At which pressure does the density of TaNbO5 (Cmcm) reach 4.38 g/cm³, within 0.02 g/cm³? Calculations with SevenNet-0 in SevenNet are used to answer this question. Within this study, a crystal can be computed at 0, 2, 4 and 8 GPa only.

An initial run is made at 0 GPa, and it gives 4.31 g/cm³. It is well established that pressure raises the density. As the current result was too low, the setting 4 GPa was the sensible next choice, and it returned 4.44 g/cm³. A straight line through the last two runs reaches the target at about 2.2 GPa. The nearest available setting is 2 GPa, which gives 4.37 g/cm³. The value is acceptably close to 4.38 g/cm³, and no further runs are required.